## Search among crystals that contain gallium for a specified minimum direct gap

The question is which of 15 crystals that contain gallium has a minimum direct gap of 0.917 eV, within 0.100 eV. Candidates were calculated one after another with HSEsol using the unnamed code. The crystal structures had previously been relaxed with PBEsol. For all candidates, the mean atomic mass is known in advance, as listed below.

```
candidate           mean atomic mass (u)
ScAlGa4In2O12 (P1)                 38.62
Ga3AlAs4 (R3m)                     66.98
Al2GaInN4 (I-4)                    36.82
ScGa2B3N6 (Cm)                     25.07
Ga2O3 (R-3)                        37.49
ScGa2BN4 (Cm)                      31.41
GaBP2 (R3m)                        35.62
Al2GaIn2Sb5 (R3m)                  96.21
AlGaInSb3 (P3m1)                   96.13
Y2GaInO6 (P-6m2)                   45.83
GaP (zinc blende)                  50.35
AlGa2SbP2 (Imm2)                   58.36
Ga2O3 (Ia-3)                       37.49
Ga3As2P (Imm2)                     65.00
Al2GaInBN5 (R3m)                   31.94
```

In the search, use was made of the tendency, seen in earlier results for crystals that contain gallium, of a higher mean atomic mass to go mostly with a smaller minimum direct gap.

For ScAlGa4In2O12, the first candidate, the calculation gave 3.800 eV. A crystal with a higher mean atomic mass was needed after this high value, and AlGaInSb3, at 96.13 u, was calculated, giving 0.513 eV. As the value fell short of the target, Ga3AlAs4, whose mean atomic mass is lower at 66.98 u, was calculated next and gave 1.498 eV. The search was concluded without a match. On the basis of the results obtained and the rule by which the search was guided, the sought crystal would be expected to have a mean atomic mass between 66.98 u and 96.13 u, but none of the remaining untried candidates falls in that range. The closest value found was that of AlGaInSb3, at 0.513 eV.